Calculations with EAM in LAMMPS 22 Jul 2025 were used to locate the strain along [010] under uniaxial stress at which the density of W6Mo (Fmmm) came to 17.894 g/cm³, within 0.009 g/cm³. Only the settings -0.75, 0, +0.75 and +1.5 % were available for the calculations.

The first run, at -0.75 %, gave 18.006 g/cm³. It is known that stretching a crystal usually lowers its density. As the current value was too high, 0 % was tried next and yielded 17.949 g/cm³. A linear estimate from the last two runs placed the target near +0.72 %. The run at +0.75 %, the closest available setting, yielded 17.890 g/cm³. The target of 17.894 g/cm³ was thus met within the tolerance, and no further runs were made.